## Searching among crystals of space group P3m1 that contain sulfur for a target elastic constant C13

We have 10 crystals of space group P3m1 that contain sulfur and want one with an elastic constant C13 of 26 GPa, give or take 1 GPa. The elastic constant C13 is obtained from rVV10 calculations in the unnamed plane-wave code, for one candidate after another. We already have the formation energy for each candidate from previous calculations:

| candidate | formation energy (eV/atom) |
|---|---|
| TaMoTe2S2 | −0.5863 |
| Mo4TeS7 | −0.8384 |
| WSnSe2S2 | −0.3078 |
| TaW3Se2S6 | −0.8315 |
| HfSnSe2S2 | −0.9323 |
| W3MoSe2S6 | −0.8072 |
| Pt2TeSe2S | −0.3380 |
| Ga3InS4 | −0.6954 |
| VW3Se2S6 | −0.8193 |
| W4Te5S3 | −0.2576 |

In earlier results for crystals of space group P3m1 that contain sulfur, candidates with a higher formation energy have mostly had a higher elastic constant C13, which points the search in a useful direction. We calculate W3MoSe2S6 first and obtain 13 GPa. The value is below the target, so we turn to a crystal with a higher formation energy. For Pt2TeSe2S, at −0.3380 eV/atom, the result is 36 GPa. From a straight line through the last two results, the target should lie at a formation energy of about −0.5420 eV/atom. Among the remaining crystals, TaMoTe2S2 is closest with −0.5863 eV/atom. Its result is 13 GPa. It is worth recording where this search finishes. The bounds on the formation energy are −0.5863 eV/atom and −0.3380 eV/atom, fixed by the results so far and by the guiding rule, and no untried crystal falls between them. The best we managed was 36 GPa, for Pt2TeSe2S, after three runs in total.